Which biaxial strain in the (001) plane puts the band gap of TaNbO5 (P2/m) at 2.531 eV, allowing 0.009 eV either way? Runs with PBE in VASP 6.6.1 provide the answer. The calculations could be run only at 0, +0.75, +1.5 and +2.25 %.

A first run at 0 % returns 2.588 eV. Starting at one end of the range gave a value above the target. The search can now only go in one direction. It continues with +1.5 %. The result there is 2.465 eV. By a linear estimate, the target lies near +0.70 %. The next run uses the closest setting, +0.75 %. It returns 2.527 eV. The value falls within the tolerance. With three runs, the search is complete.